This search looks for the pressure that gives Mg4SiSnO8 (P2/m) a lattice parameter c of 9.47 Å, within 0.01 Å. All runs use rigid-ion Morse in LAMMPS. The available settings are 0, 3, 6 and 12 GPa. No others can be run.

Run 1, at 0 GPa: 9.59 Å. Pressure usually shortens the lattice parameters. The value so far is too high. So 3 GPa is tried next. It gives 9.53 Å. By a straight line through the last two results, the target lies near 6.0 GPa. 6 GPa is the closest setting available. It yields 9.47 Å. This is within the tolerance. The search ends here.

All runs are listed below in the order they were made.

```
pressure (GPa)  c (Å)
0                9.59
3                9.53
6                9.47
```